Question: what share of Ta replaced by V gives TaB2 (P6/mmm) a lattice parameter c of 3.17 Å, within 0.02 Å? The runs below use PBEsol as implemented in Quantum ESPRESSO. The settings I can compute are limited to 0, 33.3, 66.7 and 100 %.

Run one, at 66.7 %: 3.11 Å. The value is below the target. To find the direction, I run a second point at 33.3 %, which gives 3.21 Å. I found no setting that works. The target of 3.17 Å lies between the results for 33.3 % and 66.7 %, which are neighbours in the list, yet both miss the tolerance. Closest: 33.3 %, with 3.21 Å. Linear interpolation puts the target near 47 %.